# Matching a required band gap within crystals of four elements

We calculate the band gap of 10 crystals of four elements one by one with WC in Quantum ESPRESSO until one lands within 0.10 eV of 2.10 eV. Before these runs, r2SCAN relaxes each crystal structure. Each candidate's mean atomic mass is already known and appears below.

| candidate | structure | mean atomic mass (u) |
|---|---|---|
| MgTaVO6 | Cm | 39 |
| Si2SnPbC2 | Imm2 | 68 |
| Cd2AgCCl | P4/mmm | 76 |
| TiMoCN | R3m | 42 |
| LaMgScO4 | I4mm | 39 |
| RbAlC2O6 | R-3 | 23 |
| SrSc2FeO6 | R-3 | 33 |
| Rb2TiCu2S4 | P4_2/mcm | 53 |
| VW2Si4Ge2 | C2/m | 75 |
| MgZrTiO5 | Amm2 | 30 |

Earlier results show a trend within crystals of four elements. A higher mean atomic mass mostly comes with a smaller band gap, which points to the next candidate. The search begins with Si2SnPbC2. Its band gap comes out at 0.00 eV. The result falls short of the target. We move to a lower mean atomic mass and take TiMoCN (42 u), which yields 0.00 eV. To raise the value, we pick a crystal with a lower mean atomic mass, RbAlC2O6 at 23 u. It gives 4.66 eV. The straight line through the two latest results hits the target near a mean atomic mass of 33 u. SrSc2FeO6, at 33 u, is the nearest remaining choice and returns 0.00 eV. The linear estimate from the last two results points to a mean atomic mass near 28 u. We take MgZrTiO5 (30 u), the nearest of those left, and get 3.03 eV. After five runs, the search stops with no hit. The rule that guides it points to a mean atomic mass from 30 u to 33 u, and the remaining candidates all lie outside that window. MgZrTiO5 comes closest, with 3.03 eV.